Which strain along [010] under uniaxial stress gives Sc2In2P3F3 (C2) the wanted minimum direct gap

The question is at which strain along [010] under uniaxial stress the minimum direct gap of Sc2In2P3F3 (C2) reaches 0.60 eV, within 0.01 eV. I answered it with PBEsol calculations in SIESTA 5.4.2. These runs start from structures that had already been relaxed with HSE06. Only -3, -1.5, 0, +1.5 and +3 % are available as settings for the runs.

Starting at 0 %, the result is 0.55 eV. The result lies below the target, so a second point is needed to find the direction. At -1.5 % the value is 0.53 eV. A straight line through the last two runs reaches the target at about +3.7 %. The nearest available setting is +3 %, which gives 0.60 eV. That result is within the tolerance of the target, which ends the search.